## Finding a target effective electron mass among crystals of space group R3m

This part of the data set asks which of 11 crystals of space group R3m has an effective electron mass of 0.502 mₑ, within 0.020 mₑ. The effective electron mass is calculated for one candidate at a time with PBE in Quantum ESPRESSO.

The table below lists the minimum direct gap of each candidate, taken from earlier calculations.

| candidate | minimum direct gap (eV) |
|---|---|
| Sc3InBN5 | 1.593 |
| SrHfO2F2 | 4.693 |
| Mg3Zn4Se5S2 | 1.448 |
| Si9Ge5 | 0.805 |
| ZnPb3Te3Se | 1.086 |
| LiCuIBr | 1.189 |
| ZrHfPb2O6 | 3.102 |
| Zn5Te3Se2 | 0.498 |
| Mg2BeCd2Te5 | 1.339 |
| LaSc2In2N5 | 1.306 |
| Ga5As2P3 | 0.790 |

Among crystals of space group R3m, earlier results suggest that a larger minimum direct gap mostly goes with a larger effective electron mass. The search uses this to choose the next candidate.

Ga5As2P3 is calculated first, with a result of 0.063 mₑ. Too low, so the next choice is Sc3InBN5, whose minimum direct gap is larger (1.593 eV). The result is 0.513 mₑ. This crystal meets the target of 0.502 mₑ, which ends the search.